Question: at which biaxial strain in the (001) plane does the minimum direct gap of Al3GaO6 (Pm) reach 3.18 eV, within 0.02 eV? Calculations with PBEsol in Quantum ESPRESSO 7.5 answer it. Settings are limited to 0, +0.8, +1.6 and +2.4 %.

First run at 0 %: 3.30 eV. Because the first run already sits at the end of the available range and its result is too high, the search continues on the one remaining side with +1.6 %, which yields 3.08 eV. A straight line through the two latest runs hits the target at about +0.87 %. At +0.8 %, the nearest available setting, the result is 3.19 eV. The result is within tolerance, which ends the search after three runs.